Solution: choosing the pressure that gives BeTe (NiAs type) its wanted lattice parameter a

Sought is the pressure that brings the lattice parameter a of BeTe (NiAs type) to 3.838 Å, to within 0.010 Å, as calculated with SCAN in VASP. At settings other than 0, 5, 10 and 20 GPa, no runs are possible.

A first calculation at 5 GPa yields 3.761 Å.

Next step: 0 GPa, chosen because the value is too low and pressure usually shortens the lattice parameters. This run gives 3.843 Å.

This is within the tolerance, so the search ends here.